Target: a density of states near the Fermi level of 0.486 states/eV per atom, within 0.020 states/eV per atom, among 12 films with (100) faces that contain phosphorus. Each candidate is calculated in turn with PBEsol in VASP.

Known mean nearest-neighbour distance of the candidates, from previous calculations:

```
candidate,crystal structure,film,mean nearest-neighbour distance (Å)
KNi2Sb2P2(100),Immm,15.7 Å,2.4302
ZrNiP2(100),P4/nmm,7.2 Å,2.3682
YNi2P2(100),I4/mmm,5.7 Å,2.3286
Sr2GaSnP2(100),–,"9 Å, Ga at the surface",2.5625
BaNi2AsP(100),I4mm,5.9 Å,2.4209
W3P2N(100),–,"8 Å, N at the surface",2.2128
RuP(100),Pnma,8.2 Å,2.3119
CaNi2P2(100),I4/mmm,7.7 Å,2.3291
CrP2(100),C2/m,7.1 Å,2.2963
FeCo2WP2(100),Pmn2_1,5.4 Å,2.2186
Bi3As2P(100),–,"11 Å, P at the surface",2.6641
Nb2MnCrP2(100),Pmn2_1,3.5 Å,2.3449
```

Previous results for films with (100) faces that contain phosphorus indicate that a larger mean nearest-neighbour distance mostly comes with a lower density of states near the Fermi level. Candidates were chosen with this in mind.

A first calculation, for W3P2N(100), gives 0.599 states/eV per atom. The result is too high, so a crystal with a larger mean nearest-neighbour distance is taken next: RuP(100), with 2.3119 Å. It gives 0.790 states/eV per atom. The result for RuP(100) moved away from the target, against the rule of thumb. So the mean nearest-neighbour distance is not all that counts. The search continues. Since the last value exceeds the target, a candidate with a larger mean nearest-neighbour distance is chosen. Sr2GaSnP2(100) (2.5625 Å) gives 0.257 states/eV per atom. A linear estimate from the last two results places the target near a mean nearest-neighbour distance of 2.4548 Å. The closest remaining candidate, KNi2Sb2P2(100) at 2.4302 Å, gives 0.466 states/eV per atom. This crystal matches the target, so the search is stopped. Total: four runs.